For SnS2 (Fd-3m), the pressure that gives a band gap of 0.90 eV, within 0.01 eV, is sought here with PBEsol in Quantum ESPRESSO. Calculations can be carried out only at the following settings: 0, 1, 2 and 3 GPa.

At 0 GPa, the first run gives 1.05 eV. With the first run at the end of the available range and its result too high, all remaining candidates lie on one side. 2 GPa is tried next and gives 0.94 eV.

Drawing a straight line through the last two results points to about 2.7 GPa. At 3 GPa, the nearest setting available, the result is 0.88 eV. Since 2 GPa and 3 GPa are adjacent settings whose results enclose the target of 0.90 eV, no further setting can be tried, and neither result is within the tolerance. The closest value is 0.88 eV, from 3 GPa. By linear interpolation, the target would be reached at about 2.7 GPa.

In order of execution, the runs discussed so far are summarized below.

```json
[
  {"pressure (GPa)": 0, "band gap (eV)": 1.05},
  {"pressure (GPa)": 2, "band gap (eV)": 0.94},
  {"pressure (GPa)": 3, "band gap (eV)": 0.88}
]
```